The task is to find, among 10 sheets that contain niobium, one with a work function of 5.04 eV to within 0.05 eV. I run PBEsol in VASP for one candidate after another. The mean nearest-neighbour distance of each candidate is known from earlier calculations and is listed below.

```
candidate   mean nearest-neighbour distance (Å)
Hf3NbSe8                                   2.62
NbWTe3Se                                   2.65
TaNbAl2Te8                                 2.76
Nb2PdTe6                                   2.70
Nb3SnSe8                                   2.60
HfNbMoS6                                   2.44
NbSbTe4                                    2.86
TaNbSe2S2                                  2.50
Nb2SeS3                                    2.48
NbMoSe2S2                                  2.46
```

Earlier results for sheets that contain niobium show that those with a larger mean nearest-neighbour distance mostly have a smaller value of work function. I use this to choose the next candidate.

The first candidate is Nb2PdTe6, with a work function of 4.62 eV. Too low, so I move to a smaller mean nearest-neighbour distance and pick Nb3SnSe8 (2.60 Å). The result is 5.13 eV. A straight line through the last two results puts the target at a mean nearest-neighbour distance of about 2.62 Å. Of the candidates left, Hf3NbSe8 comes nearest, with 2.62 Å, and it gives 5.11 eV. Too high, so I move to a larger mean nearest-neighbour distance and pick NbWTe3Se (2.65 Å). The result is 5.01 eV. That matches the target of 5.04 eV within the tolerance, and I stop after four runs.